I want to find, among 13 crystals that contain hafnium, one with a density of states near the Fermi level of 0.38 states/eV per atom within 0.02 states/eV per atom. Each candidate is calculated separately with LDA in GPAW.

Here is the mean nearest-neighbour distance of each candidate as known from earlier calculations.

| candidate | structure | mean nearest-neighbour distance (Å) |
|---|---|---|
| HfNbC2 | I4_1/amd | 2.239 |
| Hf2Ta3 | C2/m | 2.810 |
| HfAlPd2 | Heusler | 2.729 |
| HfTaGe2 | P4/mmm | 2.614 |
| HfMoP2 | P-3m1 | 2.483 |
| HfTaSi2 | P4/mmm | 2.576 |
| Zr2HfC3 | I4/mmm | 2.299 |
| HfTiGe2 | P4/mmm | 2.607 |
| HfPt2Sn | Heusler | 2.823 |
| HfTaNbC3 | P3m1 | 2.221 |
| Hf2S | P6_3/mmc | 2.577 |
| HfTaCN | P4/mmm | 2.216 |
| HfAlNi2 | Heusler | 2.582 |

In earlier results for crystals that contain hafnium, the density of states near the Fermi level is mostly higher when the mean nearest-neighbour distance is larger. This tells me which candidate to try.

For Hf2Ta3, my first candidate, I obtain 1.32 states/eV per atom.

To bring the value down I need a smaller mean nearest-neighbour distance, so I calculate HfTaNbC3 (2.221 Å) and find 0.27 states/eV per atom.

A linear estimate from the last two results gives a mean nearest-neighbour distance of about 2.283 Å. The closest remaining candidate is Zr2HfC3 (2.299 Å), which yields 0.14 states/eV per atom.

The result for Zr2HfC3 moved away from the target, against the rule of thumb. So the mean nearest-neighbour distance is not all that counts, and I continue the search. To bring the value up I need a larger mean nearest-neighbour distance, so I calculate HfMoP2 (2.483 Å) and find 0.39 states/eV per atom.

The result is within the tolerance, so this is the crystal I wanted.